This memo describes a search for the biaxial strain in the (001) plane at which BeO (P4_2/mnm) has a minimum direct gap of 6.98 eV, within 0.02 eV. Each run is a calculation with PBEsol in FLEUR. Only the settings -2, -1, 0, +1 and +2 % can be used for the calculations.

At 0 %, the first calculation gives 7.10 eV.

The value is too high, and a single run does not indicate the direction. A second run at +2 % therefore follows, and it gives 6.83 eV.

A straight line through the last two runs reaches the target at about +0.9 %. The nearest available setting is +1 %, which gives 6.97 eV.

That is within the accepted range of the target, so the search finishes here.

A complete record of the runs, kept in the order in which they were made, is given below.

| strain (%) | minimum direct gap (eV) |
|---|---|
| 0 | 7.10 |
| 2 | 6.83 |
| 1 | 6.97 |